The task is to find the biaxial strain in the (100) plane that gives Cd4Te3Se (Pmm2) a mean nearest-neighbour distance of 2.6779 Å within 0.0030 Å. Each run is a Stillinger-Weber calculation in LAMMPS. The set of possible settings is fixed: -4.5, -3, -1.5 and 0 %.

The first run, at 0 %, gives 2.7169 Å. So far the value is too high. The next setting follows from the fact that stretching a crystal usually moves its atoms apart, which points to −1.5 %. Its result is 2.6982 Å. Linearly, the last two runs point to about −3.1 %. The nearest setting is −3 %, and the calculation there gives 2.6782 Å. With this result inside the tolerance, the search is complete after three runs.

For reference, this is the full list of runs, in the sequence they were carried out:

| strain (%) | mean nearest-neighbour distance (Å) |
|---|---|
| 0 | 2.7169 |
| −1.5 | 2.6982 |
| −3 | 2.6782 |